### A crystal with a target change in volume per atom among indium-doped crystals that contain nitrogen

A change in volume per atom of 2.90 %, within 0.08 %, is the target. The 12 candidates are indium-doped crystals that contain nitrogen, and each is calculated individually with PBEsol in VASP.

Earlier calculations provide the distance to the site's neighbours of the candidates. The following table summarises them.

```
candidate,crystal structure,defect,mean distance to neighbours (Å)
HfGe5N8,I-4,"In-doped, cell of 28 atoms",2.1318
Si3Ge2SnN8,Pm,"In-doped, cell of 28 atoms",2.0435
Ti2AlN,P6_3/mmc,"In-doped, cell of 32 atoms",2.9186
NbMoN2,P-3m1,"In-doped, cell of 32 atoms",2.3180
TiMoN2,P-6,"In-doped, cell of 36 atoms",2.2190
Al4GaN5,R3m,"In-doped, cell of 40 atoms",2.0814
Al3Ga5N8,Cm,"In-doped, cell of 32 atoms",2.0953
ZnGeN2,R3m,"In-doped, cell of 28 atoms",2.1563
SiGe2Sn3N8,C2/m,"In-doped, cell of 28 atoms",2.1766
Sc4GaN5,R-3m,"In-doped, cell of 40 atoms",2.2512
YSc5N6,P2/m,"In-doped, cell of 24 atoms",2.3119
Hf3N4,Fd-3m,"In-doped, cell of 28 atoms",2.1457
```

Within indium-doped crystals that contain nitrogen, earlier results show a trend. Those whose distance to the site's neighbours is larger mostly have a change in volume per atom that is smaller. This trend guides which candidate is taken next. The first candidate, In-doped Hf3N4, gives 0.79 %. Being below the target, this calls for a candidate with a smaller distance to the site's neighbours. In-doped Al4GaN5, at 2.0814 Å, gives 1.73 %. A result that is too low calls for a smaller distance to the site's neighbours. The candidate In-doped Si3Ge2SnN8 has 2.0435 Å. It yields 2.85 %. The result meets the target of 2.90 % within the tolerance. This crystal is the one sought, and the search ends after three runs.